I have 14 films that contain arsenic to choose from and want one with an ionisation energy of 6.11 eV, within 0.04 eV. The ionisation energy is calculated with HSE06@PBE in GPAW, candidate by candidate. The geometries were fixed in advance by a relaxation with PBE, and these calculations used them as they were.

For each candidate, the band gap is known from earlier calculations and is given here.

| candidate | crystal structure | film | band gap (eV) |
|---|---|---|---|
| Si15As2N18(0001) | – | 7 Å, As at the surface | 1.90 |
| Sr4As2O(100) | I4/mmm | 9.7 Å | 1.05 |
| CaZn2As2(10-11) | P-3m1 | 6.4 Å | 1.63 |
| Al2SbAs(11-20) | R3m | 4.2 Å | 2.34 |
| AlGa2Sb2As(100) | Imm2 | 8.6 Å | 1.04 |
| Al4Ga6Sb5As5(11-20) | – | 9 Å, As at the surface | 1.18 |
| InAs(110) | – | 13 Å, As at the surface | 0.90 |
| LiGaAsI(11-20) | R3m | 12.4 Å | 1.73 |
| AlGa2SbAs2(010) | Imm2 | 18.8 Å | 1.11 |
| Ga5Sb2As3(110) | – | 10 Å, Sb at the surface | 0.93 |
| Ga6AsP5(100) | C2 | 11.8 Å | 1.74 |
| Al2GaAs2P(010) | Cm | 4.0 Å | 2.72 |
| Al3SbAs2(11-20) | P3m1 | 6.3 Å | 0.75 |
| AlIn2As2P(010) | Cm | 4.2 Å | 2.46 |

I choose the next candidate using a trend from earlier results: in films that contain arsenic, a larger band gap mostly comes with a higher ionisation energy.

I start with AlIn2As2P(010), whose ionisation energy comes out as 5.79 eV.

Too low, so the next candidate should have a larger band gap. I pick Al2GaAs2P(010), with 2.72 eV, which gives 6.08 eV.

So this is the crystal the search was after, and I stop here.